### A target volume per atom sought within crystals that contain aluminium

The aim is to identify, among 10 crystals that contain aluminium, one whose volume per atom equals 14.08 Å³ within 0.50 Å³. Each candidate is calculated separately in SevenNet 0.13.0 using SevenNet-l3i5. The following table lists the candidates together with their mean atomic mass, which is already known.

```
candidate    structure  mean atomic mass (u)
LuAlO3             R3c                    50
Al2O3            P-4m2                    20
ZnAlGaO4           R3m                    32
AlInCu2Se4         I-4                    73
AlIn5As4P2        Pmm2                    80
TaAl             P-3m1                   104
Al3Rh       Cu3Au type                    46
Al4CuRu         P2_1/m                    45
AlGa3Ag4O8        R-3m                    50
AlPO4           P3_121                    20
```

Among crystals that contain aluminium, earlier results indicate that a higher mean atomic mass mostly goes with a larger volume per atom. The choice of candidates follows this trend.

Calculated first, AlIn5As4P2 gives a volume per atom of 27.48 Å³. That is too high, so the next candidate has a lower mean atomic mass: Al2O3, at 20 u. It gives 10.39 Å³. Linear estimation from the two latest results points to a mean atomic mass near 33 u. The remaining candidate closest to this is ZnAlGaO4 (32 u), for which the result is 10.65 Å³. Too low. The search turns to Al3Rh, whose mean atomic mass of 46 u is higher, and finds 14.51 Å³. The result is within the tolerance, and the search ends with this crystal.